A density of 15.5 g/cm³, to within 0.5 g/cm³, is the aim of a search among 16 crystals that contain carbon. Candidates are calculated one at a time with WC in Quantum ESPRESSO 7.5.

For every candidate, the mean atomic mass is already available, as listed below.

| candidate | structure | mean atomic mass (u) |
|---|---|---|
| GeC2N4 | Pn-3m | 22 |
| Zr2Ta2CN | P3m1 | 95 |
| TiCrC | R3m | 37 |
| TaWC2 | P-6m2 | 97 |
| TaC | rock salt | 96 |
| NbWSiC | P3m1 | 79 |
| WC | rock salt | 98 |
| Ti2AlC | P6_3/mmc | 34 |
| TaWCN | P-6m2 | 98 |
| Nb4CN3 | P4/mmm | 53 |
| TiNbC2 | P4/mmm | 41 |
| ZrC | rock salt | 52 |
| WC | wurtzite | 98 |
| CO2 | Fd-3m | 15 |
| WMoC2 | P-6m2 | 76 |
| ZrTaC2 | P4/mmm | 74 |

For crystals that contain carbon, a higher mean atomic mass has mostly been found together with a higher density. The next candidate is chosen on this basis. For TiCrC, taken first, the density is found to be 5.6 g/cm³. As the value is too low, TaWCN is calculated next, its mean atomic mass being higher at 98 u. The result is 15.3 g/cm³. With this result, the search is concluded. This crystal meets the target.